Which of 11 crystals of space group P3m1 that contain germanium has a longitudinal speed of sound of 4.368 km/s, within 0.100 km/s? The longitudinal speed of sound is calculated for one candidate at a time with PET-MAD-S 1.6 in UPET.

The table below summarises the volume per atom for each candidate, taken from earlier calculations.

| candidate | volume per atom (Å³) |
|---|---|
| Ge8Sn4Te8SeS3 | 27.65 |
| NbSi3Ge2C2 | 16.16 |
| Si5Ge6C | 19.70 |
| GeSn2Pb3 | 36.43 |
| Si2Ge2SnC | 19.45 |
| Ru3SiGe4 | 17.63 |
| Si4GeSn | 22.83 |
| La2Au2GeSn | 25.39 |
| Si11Ge | 20.40 |
| Ge2SnTe2Se | 28.28 |
| Si5Ge6Pb | 22.92 |

In earlier results for crystals of space group P3m1 that contain germanium, those with a larger volume per atom mostly had a lower longitudinal speed of sound. This trend is used to decide which candidate to try next. The first run is for Si11Ge and gives 7.844 km/s. The result lies above the target, which points to a larger volume per atom. The next candidate is GeSn2Pb3, with 36.43 Å³, and it gives 2.899 km/s. Because the last result falls short of the target, Ge2SnTe2Se is taken next for its smaller volume per atom of 28.28 Å³. Its result is 3.073 km/s. Since the value is too low, the next crystal should have a smaller volume per atom. The choice is Si5Ge6Pb, at 22.92 Å³, and it yields 5.066 km/s. From the last two points, a straight line suggests a volume per atom of about 24.80 Å³. Among those left, La2Au2GeSn is closest at 25.39 Å³. Its result is 3.388 km/s. The search is concluded at this step. Given the rule that guided it and the values obtained, the volume per atom sought lies between 22.92 Å³ and 25.39 Å³. Among the candidates that have not been tried, there is none in this range. For comparison, the closest result was that of Si5Ge6Pb, at 5.066 km/s, after five runs in total.